The aim is an electron affinity of 3.99 eV (within 0.04 eV) among 11 sheets that contain tellurium. PBE0@PBE calculations in GPAW treat one candidate at a time. Crystal structures were relaxed beforehand with PBE+D3(BJ).

The table below lists the band gap of each candidate, known from earlier calculations.

| candidate | form | band gap (eV) |
|---|---|---|
| Bi2Te2S | single layer | 2.139 |
| WMoTe4 | single layer | 2.315 |
| GaTe | turned 180°, Te over a hollow | 2.000 |
| Bi2Te3 | 3 layers | 1.186 |
| Ga3TeSe2 | 2 layers | 2.537 |
| As2Te3 | 2 layers | 1.438 |
| InTe | 2 layers | 2.049 |
| BiSbTeSe2 | parallel, Se over Te | 1.462 |
| TeI | single layer | 2.207 |
| In8Te2Se5S | single layer | 2.929 |
| Bi2TeSe2 | parallel, Se over Te | 1.701 |

Among sheets that contain tellurium, a larger band gap has mostly gone with a smaller electron affinity in earlier results. The choice of candidates follows this trend.

1. The calculation for BiSbTeSe2 comes first and returns 4.29 eV.
2. A larger band gap is needed, and Bi2TeSe2 (1.701 eV) is calculated next, returning 4.36 eV.
3. With Bi2TeSe2, the rule of thumb based on band gap fails, and the result moves away from the target. The search continues. Next is Bi2Te2S, whose band gap of 2.139 eV is larger. Its result is 3.99 eV.

The result matches the target of 3.99 eV, so this crystal is the one sought.